One by one, 13 crystals of space group P4/mmm are calculated with r2SCAN+rVV10 in VASP, with the goal of finding a mean nearest-neighbour distance of 2.845 Å within 0.020 Å.

We start from the mean atomic mass of the candidates, which is known and listed here.

| candidate | mean atomic mass (u) |
|---|---|
| TiTaSi2 | 71 |
| LiAg | 57 |
| Sr2HfRuO6 | 55 |
| CdHgS2 | 94 |
| SbAs | 98 |
| PbSb | 164 |
| LaMgNO | 48 |
| LaLuS2 | 94 |
| VWSi4 | 58 |
| TiRh | 75 |
| Mg2SO | 24 |
| MnNi6Sn | 66 |
| SrMgO2 | 36 |

Earlier results for crystals of space group P4/mmm show that those with a higher mean atomic mass mostly have a larger mean nearest-neighbour distance. This trend guides the choice among the candidates. Starting with LaLuS2, we obtain a mean nearest-neighbour distance of 2.816 Å. This is too low, so a crystal with a higher mean atomic mass is chosen next: SbAs, with a mean atomic mass of 98 u. It gives 2.837 Å. This crystal is therefore the one being looked for, and the search stops.